## Finding the biaxial strain in the (001) plane that gives TiO (C2/m) the right mean nearest-neighbour distance

At what biaxial strain in the (001) plane does TiO (C2/m) arrive at a mean nearest-neighbour distance of 2.0411 Å, give or take 0.0020 Å? The search below answers this with PBE calculations in Quantum ESPRESSO. Runs are available at -3, -2, -1 and 0 % and at no other settings.

The first run, at 0 %, gives 2.0460 Å.
It is known that stretching a crystal usually moves its atoms apart. Since the value found so far is too high, the search shifts accordingly to −1 %, where the result is 2.0376 Å.
In the end no setting hits the mark. The neighbouring settings −1 % and 0 % give results that bracket the target of 2.0411 Å, yet neither falls within the tolerance. The closer of the two is −1 %, at 2.0376 Å, and a straight line between the two results would reach the target at roughly −0.6 %.